## Volume per atom of NbWMoSi6 (Imm2) as a function of pressure

The question here is at which pressure the volume per atom of NbWMoSi6 (Imm2) comes within 0.020 Å³ of 13.459 Å³. I answered it with MACE-MPA-0 calculations in MACE 0.3.16. Only the settings 0, 2, 4 and 8 GPa are open to calculation here.

I started at 0 GPa, which gives 13.874 Å³. So far the value is too high. Since pressure lowers the volume per atom, I moved to 4 GPa, which gives 13.653 Å³. The linear estimate from the last two runs is about 7.5 GPa. I used 8 GPa, the nearest setting available, and it gives 13.456 Å³. This is within the tolerance, so I ended the search here.